We need the biaxial strain in the (0001) plane that brings the mean nearest-neighbour distance of Al2PN (P3m1) to 2.023 Å, within 0.001 Å. Runs are made with LDA in SIESTA. The run grid is fixed at -2, -1, 0, +1 and +2 %. Points between these settings cannot be run.

The first run is at 0 %. It gives 2.012 Å. It is known that stretching a crystal usually moves its atoms apart. The value is too low, so +1 % is the next setting. It gives 2.018 Å.

A linear estimate puts the target near +1.8 %. The run at +2 %, the nearest available, gives 2.024 Å. That meets the target of 2.023 Å within the tolerance. No further runs are needed.